The aim is to find the biaxial strain in the (0001) plane at which the minimum direct gap of Bi2Te2S (R-3m) reaches 0.326 eV, within 0.010 eV. This is determined with r2SCAN calculations in VASP. All structures used here had previously been relaxed with PBE+D3(BJ). Runs are available at -0.8, 0, +0.8 and +1.6 % and at no intermediate or further settings.

The run at -0.8 % is the first and gives 0.407 eV. The first run used a setting at one end of the available range, and the result was too high. Only settings on one side are therefore left, and +0.8 % was run next. It gave 0.237 eV. A straight line through the last two runs reaches the target at about -0.04 %. The nearest available setting is 0 %, which gives 0.325 eV. This meets the target within the tolerance. The search stops here, with three runs made in total.

The following table gives every run described above, in the order performed.

```
strain (%)	minimum direct gap (eV)
-0.8	0.407
0.8	0.237
0	0.325
```